The question is which of 16 crystals that contain tungsten has a formation energy of 0.5075 eV/atom, within 0.1000 eV/atom. To answer it, the formation energy is calculated with PBE in GPAW, one candidate after the other.

For each candidate, the mean nearest-neighbour distance is already available from earlier calculations.

\begin{tabular}{lrr}
\hline
candidate & structure & mean nearest-neighbour distance (Å) \\
\hline
CoWGe & P-62m & 2.4285 \\
Ta2NbWO8 & P2/m & 2.0170 \\
NiW2 & fluorite & 2.4996 \\
Ti2TaCo8W & P3m1 & 2.4665 \\
WMo3N2 & Imm2 & 2.1157 \\
Ni2WMo2 & C2/m & 2.6041 \\
ReW6Mo & P-4m2 & 2.6010 \\
NbW3 & Cu3Au type & 2.8833 \\
TiW5 & Cmmm & 2.7228 \\
Ba3WS6 & Fm-3m & 2.7031 \\
MnWAs & P4/nmm & 2.4848 \\
WSnO5 & I4mm & 1.8655 \\
WMoO6 & C2/m & 1.9077 \\
W3Si4Ge2 & Fmm2 & 2.6243 \\
MgCdWMoO8 & P2 & 1.8921 \\
W3Mo & P2/m & 2.7469 \\
\hline
\end{tabular}

Within crystals that contain tungsten, those with a larger mean nearest-neighbour distance have mostly shown a higher formation energy in earlier results, and this guides the search.

Calculating WSnO5 first gives a formation energy of -1.7179 eV/atom.

The result lies below the target. The next candidate therefore has a larger mean nearest-neighbour distance: W3Si4Ge2, at 2.6243 Å, which gives -0.1758 eV/atom.

Since the value is too low, we turn to W3Mo, with a larger mean nearest-neighbour distance of 2.7469 Å. The result is -0.0051 eV/atom.

Too low. A larger mean nearest-neighbour distance should help, so NbW3 (2.8833 Å) comes next and yields 0.4825 eV/atom.

With this result, the search has found its crystal after four runs.